**Finding the strain along [0001] under uniaxial stress at which HfSeS (P3m1) reaches a given density**

The target is a density of 7.415 g/cm³ for HfSeS (P3m1), within 0.010 g/cm³, and the setting to find is the strain along [0001] under uniaxial stress. The runs used LDA in GPAW. The setup allows runs at -4.5, -3, -1.5 and 0 % and at no other settings.

The first setting is -3 %. The result is 7.506 g/cm³. The value so far is too high. Since stretching a crystal usually lowers its density, the next run was 0 %, which gave 7.317 g/cm³. The last two runs give a linear estimate of about -1.6 %. The next run is at -1.5 %, the nearest setting, and gives 7.412 g/cm³. That is close enough to 7.415 g/cm³, so no further runs are needed.